There are 10 candidates, all films with (110) faces. The goal is an ionisation energy of 3.472 eV, with a tolerance of 0.200 eV. Calculations use r2SCAN in VASP, one crystal at a time.

Known values of the band gap, from earlier calculations, are as follows:

| candidate | crystal structure | film | band gap (eV) |
|---|---|---|---|
| PbS(110) | rock salt | 12.5 Å | 1.4 |
| SrPbTe2(110) | – | 9 Å, Pb at the surface | 1.1 |
| ScNiSb(110) | half-Heusler | 4.3 Å | 0.5 |
| HfSiO4(110) | I4_1/amd | 4.6 Å | 4.6 |
| BaO2(110) | I4/mmm | 13.3 Å | 2.8 |
| Rb2SiF6(110) | Fm-3m | 5.9 Å | 7.7 |
| Na3Sb(110) | Fm-3m | 8.0 Å | 0.4 |
| BP(110) | zinc blende | 6.4 Å | 0.9 |
| TiO2(110) | P4_2/mnm | 13.0 Å | 2.5 |
| K2O(110) | antifluorite | 4.5 Å | 1.2 |

For films with (110) faces, band gap and ionisation energy tend to rise together. Earlier results show a larger band gap mostly paired with a higher ionisation energy. This steers the choice.

The opening candidate, HfSiO4(110), yields 8.184 eV. The result exceeds the target. So the search moves to a smaller band gap, picking Na3Sb(110) (0.4 eV). The result is 3.632 eV. This crystal meets the target of 3.472 eV. The search stops.